The aim is to find the strain along [010] under uniaxial stress giving SnSe (Pnma) a volume per atom of 27.492 Å³, accurate to 0.007 Å³. Each run is a rev-vdW-DF2 calculation in VASP 6.6.1. Any answer must be taken from the settings that can actually be run, which are 0, +0.75, +1.5 and +2.25 %.

We start at 0 %, which gives 27.356 Å³. The current value is too low. It is known that stretching a crystal usually gives it more volume, so +1.5 % is the sensible next step. The run at +1.5 % gives 27.456 Å³. Drawing a straight line through the last two results puts the target at roughly +2.04 %. We therefore run at +2.25 %, the closest setting available, and get 27.489 Å³. The result lies within the tolerance, which ends the search after three runs.

Here is the full list of runs from this section, in the order they were run.

```
strain (%)  volume per atom (Å³)
0                         27.356
1.5                       27.456
2.25                      27.489
```